Among 10 crystals of three elements, a crystal is sought whose effective electron mass equals 0.28 mₑ to within 0.01 mₑ. Candidates are calculated one after the other with r2SCAN+D3(BJ) in VASP 6.6.1. The crystal structures used here had previously been relaxed with PBE+D3(BJ).

Values of the minimum direct gap, known from earlier calculations, are tabulated below for all candidates.

\begin{tabular}{lr}
\hline
candidate & minimum direct gap (eV) \\
\hline
ZnSn3O4 (P4mm) & 1.92 \\
Cd2I3Cl (R-3m) & 2.31 \\
ZnSiN2 (R3m) & 1.08 \\
Ge2CO2 (I-4m2) & 1.85 \\
AlGa5N6 (P-6m2) & 1.99 \\
In4Se3S (R3m) & 0.62 \\
Bi4Te3Se3 (P2/m) & 0.41 \\
GaInS2 (R3m) & 1.37 \\
ZnPb3O4 (P4mm) & 2.05 \\
SnPb3I8 (P2/m) & 2.33 \\
\hline
\end{tabular}

For crystals of three elements, earlier results indicate that the effective electron mass is mostly larger where the minimum direct gap is larger. The choice of the next candidate follows this.

Starting with ZnSn3O4, the calculation gives an effective electron mass of 0.50 mₑ. With the value too high, ZnSiN2 is chosen next for its smaller minimum direct gap of 1.08 eV. Its result is 0.25 mₑ. A straight line through the last two results puts the target at a minimum direct gap of about 1.18 eV. GaInS2 comes nearest among those left, at 1.37 eV. It gives 0.19 mₑ. Contrary to expectation from the rule of thumb, the result for GaInS2 moved away from the target. The minimum direct gap is thus only a partial guide, and the search goes on. As the value falls short of the target, the next candidate is chosen with a larger minimum direct gap. This is Ge2CO2 (1.85 eV), which yields 0.29 mₑ. This crystal is the one looked for, and no further candidates need to be examined.